### Tuning the maximum atomic spin moment of NbMnB4 (Pmmm) through the strain along [010] under uniaxial stress

We look for the strain along [010] under uniaxial stress that brings the maximum atomic spin moment of NbMnB4 (Pmmm) to 1.889 μB (tolerance 0.010 μB), calculating with PBEsol in VASP. Calculations can be done at -3, -1.5, 0, +1.5 and +3 % and at no other setting.

Run one is at 0 % and yields 1.981 μB. That is too high. One run alone does not tell which way to go, so the next is at -1.5 %. It gives 1.934 μB. Drawing a straight line through the last two results gives roughly -2.9 %. The nearest setting we can use is -3 %, and it gives 1.894 μB. Good enough. The search is finished.